One at a time, 10 crystals that contain gallium are calculated with PBEsol in Quantum ESPRESSO until one shows a transverse speed of sound of 1.682 km/s, within 0.100 km/s.

Values of the mean nearest-neighbour distance for all candidates are available from earlier calculations and appear below.

```
candidate	mean nearest-neighbour distance (Å)
CaGaSiH (P3m1)	2.0660
ScAl2GaN4 (I-4)	1.9296
GaIn2P3 (Imm2)	2.4190
LiGaTe2 (I-42d)	2.6486
GaAl3N4 (I-42m)	1.8996
GaInCu2Se4 (I-4)	2.4170
GaAlAs2 (R3m)	2.4544
GaAu3 (Cu3Au type)	2.8687
AlGaInP3 (Imm2)	2.3958
GaIn2N3 (P-3m1)	2.2317
```

Among crystals that contain gallium, a larger mean nearest-neighbour distance has mostly gone with a lower transverse speed of sound in earlier results, and this guides the search. To begin with, GaIn2P3 is calculated and yields 2.851 km/s. Too high a result calls for a larger mean nearest-neighbour distance, and LiGaTe2, with 2.6486 Å, gives 1.638 km/s. The crystal thus meets the target within the tolerance, and the search ended.